Finding the pressure that gives ZrCl4 (P2/c) a chosen minimum direct gap

The goal is the pressure at which ZrCl4 (P2/c) has a minimum direct gap of 4.482 eV, to within 0.030 eV. Each run uses HSE06 in Quantum ESPRESSO. r2SCAN+D3(BJ) was used for the relaxation that preceded these calculations. The available settings are 0, 1.5, 3 and 6 GPa. No others can be computed.

A first calculation at 0 GPa gives 4.827 eV. The result is too high, and the first run sat at the edge of the range. So only one direction is left. Running 1.5 GPa gives 4.617 eV. The linear estimate from the last two runs is about 2.5 GPa. We take 3 GPa, the nearest available, and obtain 4.474 eV. This is within the tolerance. The search ends.